Finding the share of Cl replaced by Br that gives CsRbPdCl6 (F-43m) the wanted lattice parameter a

For CsRbPdCl6 (F-43m), the lattice parameter a should come to 10.5520 Å, within 0.0300 Å, and the task is to find the share of Cl replaced by Br that does this. Calculations are made with r2SCAN in VASP. The setup allows runs at 0, 16.7, 83.3 and 100 %, with no settings in between or beyond these.

The run at 100 % comes out at 10.6255 Å. The starting point was the extreme setting, and the value it produced was too high. Because no setting lies further out, the remaining candidates are all on one side. Running 16.7 % gives 10.2169 Å.

A linear estimate from the last two points puts the target near 85 %. I run at 83.3 %, the closest setting, and get 10.5530 Å. The result is within the tolerance, so no further runs are needed. The search took three runs in total.